## Selection of a crystal with a specified minimum direct gap from crystals that contain rubidium

The aim was to identify, among 9 crystals that contain rubidium, a crystal whose minimum direct gap equals 4.9 eV to within 0.2 eV. Calculations at the LDA level were run with VASP 6.6.1 for one candidate at a time. Structural relaxation had been performed with PBE before the calculations reported here. For all candidates, the mean atomic mass was known beforehand. The values are given below.

\begin{tabular}{lrr}
\hline
candidate & structure & mean atomic mass (u) \\
\hline
RbNa3F4 & Cmmm & 28.8 \\
RbGeI3 & P2\_1/m & 107.8 \\
Cs3RbF4 & Cmmm & 70.0 \\
Rb2SnBr6 & Fm-3m & 85.5 \\
RbAu2Br3 & Cmcm & 119.9 \\
RbAgGeF6 & P3m1 & 42.2 \\
RbK3F4 & Cmmm & 34.8 \\
Rb2PtS2 & Immm & 86.0 \\
Rb2S3 & Cmc2\_1 & 53.4 \\
\hline
\end{tabular}

Among crystals that contain rubidium, a higher mean atomic mass has mostly been found together with a smaller minimum direct gap in earlier results. The choice of the next candidate is guided by this. The search was started with Rb2PtS2. Its minimum direct gap was found to be 1.7 eV. Since the last result was too low, a candidate with a lower mean atomic mass was taken. For RbNa3F4 (28.8 u), 5.1 eV was obtained. The target of 4.9 eV is thus met within the tolerance, and the search is concluded after two runs.